## Search among crystals of space group R-3 for a given band gap

Problem: which of 11 crystals of space group R-3 has a band gap of 4.40 eV, within 0.20 eV? The band gap is calculated with PBE in GPAW 26.7.0, one candidate at a time.

The table gives the formation energy of the candidates, taken from earlier calculations.

```
candidate,formation energy (eV/atom)
LaMg2TaO6,-2.8733
CaSc2SnO6,-2.8066
YScB2O6,-3.0639
BaPtF6,-2.3803
ScNbS3,-1.4519
La2MnFeO6,-2.4865
ZnNiC2O6,-1.2699
ZnHgC2O6,-1.2015
In2O3,-1.4807
ZrHgB2O6,-2.2846
Al2O3,-2.8858
```

Among crystals of space group R-3, a higher formation energy has mostly gone with a smaller band gap in earlier results. The search uses this as a guide.

ZnHgC2O6 is calculated first and gives 1.77 eV. Too low. Next is a crystal with a lower formation energy, namely ZrHgB2O6 (-2.2846 eV/atom), which gives 2.40 eV. To raise the result, YScB2O6 is taken next, with a lower formation energy of -3.0639 eV/atom. It gives 4.50 eV. This crystal meets the target 4.40 eV within the tolerance, so it is the one sought. The search ends after three runs.